Selection from crystals with the half-Heusler structure by elastic constant C11

Which of 10 crystals with the half-Heusler structure has an elastic constant C11 of 154.79 GPa, within 10.00 GPa, is examined here with r2SCAN in VASP, the elastic constant C11 being calculated for one candidate at a time.

For each candidate, the mean nearest-neighbour distance obtained in earlier calculations is given in the table below.

| candidate | mean nearest-neighbour distance (Å) |
|---|---|
| ScNiP | 2.449 |
| CoPtSi | 2.367 |
| YNiSb | 2.742 |
| HfNiSn | 2.628 |
| VFeSb | 2.492 |
| YPdSb | 2.848 |
| ZrNF | 2.243 |
| NbCoSi | 2.423 |
| PtIrSi | 2.444 |
| InNiSn | 2.671 |

The choice of candidates was guided by earlier results for crystals with the half-Heusler structure, according to which those with a larger mean nearest-neighbour distance mostly show a lower elastic constant C11.

A value of 453.55 GPa is found for the first candidate, ZrNF. This result is too high, so a crystal with a larger mean nearest-neighbour distance is taken next: YNiSb, with a mean nearest-neighbour distance of 2.742 Å. It gives 204.00 GPa. Linear estimation based on the previous two results points to a mean nearest-neighbour distance of about 2.840 Å. Accordingly, YPdSb, with 2.848 Å, is calculated next, giving 154.49 GPa. This crystal meets the target within the tolerance and is thus the one being looked for.